## What biaxial strain in the (110) plane gives CdGeP2 (I-42d) the maximum zone-centre phonon frequency without LO shift we want?

The question here is which biaxial strain in the (110) plane brings the maximum zone-centre phonon frequency without LO shift of CdGeP2 (I-42d) to 404.55 cm⁻¹, within 1.00 cm⁻¹. We answer it with r2SCAN calculations in the unnamed plane-wave code. The possible settings are -3, -2, -1 and 0 %. Runs at other values are not an option.

To begin with, a run at 0 % gives 382.55 cm⁻¹. The opening run sat at one end of the range of settings, and its value was too low. With only one direction left to explore, we move to -2 %, which produces 397.65 cm⁻¹. On a straight line through the last two points, the target sits at about -2.9 %. The closest setting available is -3 %, with a result of 404.57 cm⁻¹. This meets the target of 404.55 cm⁻¹ within the tolerance, so no further runs are needed. In all, the search took three runs.